# Al3InP4 (P-43m): choosing the strain along [001] under uniaxial stress to reach a given volume per atom

To find the strain along [001] under uniaxial stress that gives Al3InP4 (P-43m) a volume per atom of 21.56 Å³ within 0.01 Å³, I ran a series of PBEsol calculations with GPAW 26.7.0. Only a fixed set of settings could be run, namely -1, -0.5, 0, +0.5 and +1 %.

At 0 %, the first calculation yielded 21.59 Å³.

The last result was too high, and because stretching a crystal usually gives it more volume, the following run used -1 %. It returned 21.53 Å³.

According to a linear estimate, the target lies at about -0.50 %. The run at -0.5 %, as close to this as the settings allow, gave 21.56 Å³.

Since this value lies within the tolerance, no further runs were needed, and the search took three runs in total.